This section finds the thickness of a film with (110) faces that gives InP (zinc blende) a surface energy of 0.711 J/m². The tolerance is 0.004 J/m². r2SCAN calculations in the unnamed code are used. Calculations can be done at 4.2, 8.4, 12.6 and 16.9 Å only.

First run: 16.9 Å, giving 0.722 J/m². The search started at an end of the range. That result is too high. The remaining settings all lie on one side. We run 8.4 Å next and obtain 0.710 J/m². The target is met within the tolerance, and the search is complete.